Searching films with (11-20) faces for a target electron affinity

Candidates from a set of 11 films with (11-20) faces are calculated one at a time with LDA in GPAW 26.7.0, until one shows an electron affinity of 2.3 eV within 0.1 eV.

The table below lists the band gap of each candidate from earlier calculations.

```
candidate,crystal structure,film,band gap (eV)
Pb2TeSe(11-20),R-3m,8.8 Å,0.8
AlGaSbAs(11-20),P3m1,8.3 Å,1.0
Pb2SeS(11-20),R3m,6.3 Å,0.4
Hg3TeS2(11-20),P3m1,4.3 Å,1.2
NaAlSeS(11-20),R3m,9.0 Å,1.8
Cd2TeSe(11-20),P3m1,8.8 Å,1.5
Na2BrCl(11-20),R-3m,11.9 Å,3.9
HfSiC2(11-20),P3m1,8.3 Å,1.2
CdPbTeSe(11-20),R3m,4.2 Å,1.3
Si2Ge3Sn(11-20),P3m1,"8.0 Å, H-capped",1.2
GaAuTe2(11-20),P3m1,4.4 Å,1.4
```

We rely on earlier results for films with (11-20) faces, in which a larger band gap mostly accompanies a smaller electron affinity, to select among the candidates.

1. We start with AlGaSbAs(11-20), whose electron affinity comes out at 4.2 eV.
2. Since the result is too high, the next candidate has a larger band gap. For Na2BrCl(11-20) (3.9 eV), we obtain 2.3 eV.

With this result, the search finds the crystal that matches the target of 2.3 eV.